Our goal here: a band gap of 1.16 eV for ZnSnO3 (R32), within 0.01 eV, by choosing the right biaxial strain in the (0001) plane. All runs are done with RPBE in ABINIT. The geometries come from an earlier relaxation with PBE. The settings we are able to run are -2.4, -1.2, 0, +1.2 and +2.4 %, and no others.

Our starting point is 0 %, with a result of 1.07 eV. That is too low. One run does not tell us which way to go, so we make a second run at -1.2 %, which gives 1.12 eV. A linear estimate from the last two runs points to about -2.2 %. We take -2.4 %, the closest available setting, and get 1.16 eV. This is within the tolerance of the target, so the search stops here.